For PbF4 (I4/mmm), which pressure gives a mean nearest-neighbour distance of 2.0564 Å? Within 0.0010 Å is close enough. Calculations with PBE+D3(BJ) in Quantum ESPRESSO will tell. Runs are only possible at 0, 2, 4 and 8 GPa.

A first calculation at 8 GPa gives 2.0314 Å. So far the value is too low. Since pressure usually brings the atoms closer together, the search moves to 2 GPa. The result is 2.0492 Å. Fit a straight line to the last two points. It meets the target at about -0.4 GPa. So the next run is at 0 GPa, the nearest setting, and gives 2.0562 Å. The target is met, so the search finishes.

All of these runs are collected in the following table. They appear in the order they were carried out.

| pressure (GPa) | mean nearest-neighbour distance (Å) |
|---|---|
| 8 | 2.0314 |
| 2 | 2.0492 |
| 0 | 2.0562 |